In this example we search for a value of the biaxial strain in the (001) plane. At that value, the volume per atom of AlB2N3 (P-4m2) should be 7.316 Å³, give or take 0.008 Å³. We use r2SCAN+D3(BJ) in VASP 6.6.1 for every run. Keep in mind that only a few settings are available. They are 0, +0.5, +1 and +1.5 %.

Let us start with 0 %. The result is 7.207 Å³.

The current value is too low. Here the physics helps, since stretching a crystal usually gives it more volume. The next setting is therefore +0.5 %. It gives 7.260 Å³.

The last two runs define a straight line. That line hits the target near +1.03 %. We run at +1 %, the nearest setting, and obtain 7.313 Å³.

This is within the tolerance. So the search stops here.